Which of these 9 crystals with the zinc-blende structure reaches a Young's modulus of 43.5 GPa, to within 5.0 GPa? To find out, we run SevenNet-l3i5 calculations in SevenNet, one crystal after another.

From earlier calculations, the volume per atom of every candidate is already known:

```
candidate  volume per atom (Å³)
ZnO                      12.387
InP                      26.395
GePb                     33.505
AlN                      10.658
BAs                      13.998
AlP                      20.798
InAs                     29.672
InSb                     36.677
InN                      16.185
```

Earlier results for crystals with the zinc-blende structure show that those with a larger volume per atom mostly have a lower Young's modulus. This guides which candidate to try next.

We start with BAs, which gives 151.6 GPa. That is too high, so we move to a crystal with a larger volume per atom: InP, at 26.395 Å³. It gives 94.5 GPa. Above target. Going to a larger volume per atom, we calculate GePb (33.505 Å³) and get 9.8 GPa. A straight line through the last two results puts the target at a volume per atom of about 30.676 Å³. Of the candidates left, InAs comes nearest with 29.672 Å³, and it gives 55.9 GPa. Summary of the search: the results so far, together with the rule that steered it, place the wanted volume per atom between 29.672 Å³ and 33.505 Å³. None of the candidates left untried falls within those bounds, so the search ends with no match. The closest value came from InAs, at 55.9 GPa.